This search targets a uniaxial stress of 2.695 GPa (within 0.300 GPa) for V2Mo2Se3S5 (P3m1), varying the strain along [1-100] under uniaxial stress. All runs use PBE+D3(BJ) in VASP 6.6.1. Runs can be performed at -1.6, -0.8, +0.8 and +1.6 %, but not at any intermediate setting.

Starting at −1.6 %, we obtain −2.925 GPa. Given that more stretching needs more tensile stress, we step from a result that is too low to −0.8 %. There we find −1.438 GPa. Drawing a straight line through the latest two points puts the target near +1.42 %. At +1.6 %, the closest setting, the result is 2.734 GPa. That result meets the target of 2.695 GPa within the tolerance, and we stop after three runs.